At which biaxial strain in the (100) plane does the mean nearest-neighbour distance of CrMoN2 (Cm) come to 2.0712 Å, within 0.0010 Å? We settle this by calculations with SevenNet-l3i5 in SevenNet. Calculations are available only at the following settings: -1.2, 0, +1.2 and +2.4 %.

The first run, at 0 %, gives 2.0608 Å. With the result too low, we can rely on a simple physical fact: stretching a crystal usually moves its atoms apart. The setting that this suggests next is +2.4 %, and it gives 2.0801 Å. A straight line through the last two runs reaches the target at about +1.3 %. The nearest available setting is +1.2 %, which gives 2.0714 Å. This is close enough to 2.0712 Å to end the search, which took three runs in total.